At which pressure does the band gap of WMoSe3S (P2_1/m) come to 1.247 eV, within 0.006 eV? This is determined here with HSE06@PBE calculations carried out in GPAW. The geometries were taken from an earlier relaxation with r2SCAN+D3(BJ). For this question, the available settings are 0, 0.5, 1 and 1.5 GPa. Runs at any setting in between cannot be made.

The initial run is made at 0 GPa and gives 1.325 eV.

With the first run at an extreme setting and its value too high, all remaining choices lay on one side. Of these, 1 GPa was taken next. Its result was 1.246 eV.

This is close enough to the target to end the search, which took two runs in total.

Between the runs, an interpolation places the exact value of 1.247 eV at about 0.987 GPa.